Let's find which of 11 crystals that contain aluminium reaches a transverse speed of sound of 3.36 km/s, within 0.09 km/s. The transverse speed of sound of each candidate comes from PET-OMAD-S+D3(BJ) in UPET, one at a time.

Here's the mean atomic mass of each candidate, known before we start.

| candidate | structure | mean atomic mass (u) |
|---|---|---|
| Al4As3P | P-43m | 45.46 |
| AlGa2As2N | I-4m2 | 55.05 |
| Al2In4B2Sb3As5 | C2 | 79.67 |
| AlCuSi2N4 | I-4 | 25.34 |
| Al2In3As5 | Imm2 | 77.30 |
| Al5Ga3In4As6P6 | P1 | 59.95 |
| Al3GaAs2P2 | Pm | 45.31 |
| Al2SbAs | P3m1 | 62.66 |
| YAl2InN4 | R3m | 39.21 |
| AlGaInN3 | P2_1 | 42.26 |
| AlGeP | P3m1 | 43.53 |

We can lean on what is known for crystals that contain aluminium. There, those with a higher mean atomic mass have mostly shown a lower transverse speed of sound, and this guides the choice.

The first candidate is Al5Ga3In4As6P6, which gives 2.75 km/s. Since that's too low, we look for a lower mean atomic mass. For Al4As3P the mean atomic mass is 45.46 u, and the result is 3.26 km/s. Using a straight line through the two latest results, we'd want a mean atomic mass of about 42.62 u. Among those left, AlGaInN3 is nearest at 42.26 u, and its result is 3.84 km/s. Too high. We go to a higher mean atomic mass and take Al3GaAs2P2, whose mean atomic mass is 45.31 u. That gives 3.30 km/s. This is close enough to the target of 3.36 km/s, so the search can stop with this crystal.